# Progress report: searching crystals of space group I-42d that contain phosphorus for a chosen lattice parameter a

This search covers 11 crystals of space group I-42d that contain phosphorus. The aim is a lattice parameter a of 6.5100 Å, with a tolerance of 0.0200 Å, and the lattice parameter a is computed with PET-OMAD-S in UPET for one candidate at a time.

Below is the mean atomic mass of each candidate, which is available before any of the new calculations.

```
candidate	mean atomic mass (u)
CdGeP2	62
BeSnP2	47
CuSnP2	61
GaInP2	62
CuGeP2	50
ZnSiP2	39
GeSnP2	63
GaAlP2	40
CuPN2	31
CuSiP2	38
MgSiP2	29
```

For crystals of space group I-42d that contain phosphorus, previous results suggest that the mean atomic mass and the lattice parameter a tend to rise together: a higher mean atomic mass mostly means a larger lattice parameter a. The search makes use of this.

Our first calculation was for CuPN2. Its lattice parameter a is 4.4126 Å. Too low. We therefore moved to a higher mean atomic mass and took CdGeP2, with 62 u. It yields 5.7184 Å. Since the value is too low, we picked GeSnP2, which has a higher mean atomic mass of 63 u. The result is 6.4991 Å. This crystal is the one we were looking for, so the search stops here.